The share of In replaced by Pb at which InN (wurtzite) attains a distance to the site's neighbours of 2.253 Å, within 0.006 Å, is sought through calculations with r2SCAN in the unnamed code. The runs are restricted to 0, 5.56, 12.5 and 25 %.

Run one, at 25 %, gives 2.290 Å. The next run uses 5.56 % and gives 2.226 Å. It lies on the only remaining side, because the first run, at an extreme setting, was too high.

A linear estimate places the target at about 13.8 %. The run at the nearest setting, 12.5 %, yields 2.253 Å. The result matches the target of 2.253 Å within the tolerance, so the search ends after three runs.